The aim is the strain along [100] under uniaxial stress at which TiFe2O5 (Cmcm) has a uniaxial stress of 6.22 GPa (tolerance 0.70 GPa). Runs were done with rigid-ion Morse in LAMMPS. There are no runs outside -3, -1.5, +1.5 and +3 %, so intermediate settings cannot be checked.

The initial calculation at -3 % gives -7.51 GPa.

The last value is too low, and more stretching needs more tensile stress. The next setting is therefore -1.5 %, with a result of -3.63 GPa.

A straight line through the last two runs hits the target at about +2.3 %. The nearest available setting is +3 %, which gives 6.55 GPa.

That is close enough to 6.22 GPa to be within the tolerance, so no further runs are needed.